At which pressure does the lattice parameter c of ZrPbSeO2 (P4/mmm) attain 5.31 Å, within a tolerance of 0.01 Å? This question is addressed by PET-OMat-S calculations in UPET 0.3.1. In the present work, only the settings 0, 2.5, 5 and 7.5 GPa were accessible to calculation.

At 2.5 GPa, the first result is 5.45 Å.

The current value is too high. As pressure usually shortens the lattice parameters, the appropriate next setting is 5 GPa, for which the calculation returned 5.37 Å.

A linear estimate based on the last two runs places the target near 6.9 GPa. The closest available setting is 7.5 GPa, which yields 5.31 Å.

The value thus meets the target of 5.31 Å within the stated tolerance, and the search ends here after three runs.